Objective: find the strain along [11-20] under uniaxial stress at which the volume per atom of ScGaO3 (R3c) reaches 10.636 Å³ within 0.005 Å³. Each run is a PET-OMAD-S calculation in UPET 0.3.1. Runs are available only at the following settings: -1.6, -0.8, 0, +0.8 and +1.6 %.

At 0 %, the calculated value is 10.594 Å³. As stretching a crystal usually gives it more volume, a value that is too low indicates on which side to continue. The next run uses +0.8 % and yields 10.619 Å³. A straight line through the last two runs reaches the target at about +1.34 %. The nearest available setting is +1.6 %, which gives 10.646 Å³. The search ends without a setting that satisfies the tolerance. Adjacent settings +0.8 % and +1.6 % bracket the target of 10.636 Å³, but both miss it by more than the tolerance. +1.6 % comes closest, with 10.646 Å³. By linear interpolation, the target would be reached at about +1.30 %.